## Finding the strain along [100] under uniaxial stress that gives SnSiO4 (P2) its desired effective hole mass

At which strain along [100] under uniaxial stress does the effective hole mass of SnSiO4 (P2) reach 4.53 mₑ, within 0.02 mₑ? Calculations with PBE+D3(BJ) in CP2K 2026.2 are used to answer this question. Relaxation of the crystal structures preceded these calculations and was carried out with PBEsol. Calculations are available only at the following settings: -1.5, 0, +1.5 and +3 %.

Starting at 0 % gives a value of 4.39 mₑ.

The value falls short of the target. Since one point alone gives no direction, a further run follows at +1.5 %, yielding 4.53 mₑ.

That is close enough to the target of 4.53 mₑ, so the search stops after two runs.